### Selecting from crystals of space group I-4 that contain sulfur by minimum direct gap

Problem: which of the 15 crystals of space group I-4 that contain sulfur has a minimum direct gap of 1.277 eV, to within 0.100 eV? The minimum direct gap is calculated with HSE06 in the unnamed code, one candidate at a time.

The candidates are listed below with their mean atomic mass, which is known beforehand.

```
candidate   mean atomic mass (u)
InCu2BS4                   47.62
GaInAg2S4                  66.07
LiIn2AgS4                  59.09
ZnAg2SnS4                  66.01
Na2GaInS4                  44.85
GaInCu2S4                  54.98
GaInAu2S4                  88.34
Li2InBS4                   33.47
NaCdAgSiS4                 49.95
K2GaInS4                   48.87
BeAg2SnS4                  58.96
CdCuAgSiS4                 55.02
Cu2ZnSnS4                  54.93
InAu2BS4                   80.98
Li2GaInS4                  40.83
```

Earlier results for crystals of space group I-4 that contain sulfur show that those with a higher mean atomic mass mostly have a smaller minimum direct gap. This guides the choice.

Candidate 1 is Li2InBS4, with a minimum direct gap of 4.144 eV. The value is too high. Moving to a higher mean atomic mass, InAu2BS4 (80.98 u) gives 1.309 eV. This crystal therefore meets the requirement, which ends the search.